**Share of Li replaced by Na required for a target density in LiH (rock salt)**

To find at which share of Li replaced by Na the density of LiH (rock salt) comes to 1.34 g/cm³, within 0.03 g/cm³, we ran calculations with PBEsol in SIESTA 5.4.2. Runs are possible at 0, 25, 50, 75 and 100 % and at no other setting.

Starting at 0 %, the calculation gives 0.82 g/cm³. The starting setting sat at the edge of what is available, and the value it produced is too low. That leaves only settings on one side. Running 25 % next gives 1.03 g/cm³. The value approached the target without reaching it, so the next run moves on to 75 %. It gives 1.33 g/cm³. That result is close enough to 1.34 g/cm³, and the search stops.